# Ti3Co3SiGe2 (P-62m): biaxial strain in the (0001) plane required for a given strain normal to the plane

Task: find the biaxial strain in the (0001) plane at which Ti3Co3SiGe2 (P-62m) has a strain normal to the plane of -0.57 % (tolerance 0.10 %). Method: PBE, in GPAW. Restriction: the setting is limited to -1, -0.5, +0.5 and +1 %.

First run, at -0.5 %: 0.55 %. The value so far is too high. Since a crystal that is stretched in a plane usually gets thinner across it, the next setting is +1 %, on the side this indicates. It gives -1.25 %.

A straight line through the last two runs reaches the target at about +0.43 %. The nearest available setting is +0.5 %, which gives -0.60 %. This is within the tolerance, and the search ends.